Goal: find the share of Pb replaced by Sn at which the band gap of MgPb4Te2Se3 (Cm) reaches 0.55 eV, within 0.03 eV. Calculations with HSE06@PBE in GPAW answer this. The crystal structures had been relaxed with PBE before these calculations. Runs are possible only at 0, 25, 50, 75 and 100 %.

First run at 100 % gives 0.49 eV. The first run used an extreme setting and gave a value that is too low, so only settings on one side remain. Next is 75 %, which gives 0.56 eV. Close enough to 0.55 eV, and the search stops here. Interpolated between runs, the point of exactly 0.55 eV lies near 78.6 %.